The question is at which biaxial strain in the (001) plane the volume per atom of Ti2NbCo8Cu (Pmm2) reaches 11.46 Å³, within 0.02 Å³. I answered it with PBEsol calculations in VASP. The settings available to me are -2, -1, 0, +1 and +2 %, and nothing in between.

At +2 %, the first result is 11.81 Å³. The current value is too high. The relevant fact here is that stretching a crystal usually gives it more volume. Following it, the next setting is +1 %. That run gives 11.69 Å³. The linear estimate from the last two runs is about -0.9 %. I used -1 %, the closest setting, and got 11.45 Å³. This one is within the tolerance. The search is finished.